The density of NaVO2 (R-3m) as a function of biaxial strain in the (001) plane

Calculations with PBEsol in VASP 6.6.1 are used to find the biaxial strain in the (001) plane at which the density of NaVO2 (R-3m) comes to 4.143 g/cm³, to within 0.010 g/cm³. Calculations are available only at -1.5, 0, +1.5 and +3 %.

A first calculation at 0 % yields 4.310 g/cm³. So far the result is too high. It is known that stretching a crystal usually lowers its density. The search therefore moves to +1.5 %, and the result there is 4.227 g/cm³. On a linear estimate from the last two points, the target would be met at about +3.0 %. A run at +3 %, the nearest setting available, gives 4.149 g/cm³. With this result inside the tolerance, the search is complete after three runs.

The table below summarises every run described above, in the sequence in which it was performed.

```
strain (%)  density (g/cm³)
0                     4.310
1.5                   4.227
3                     4.149
```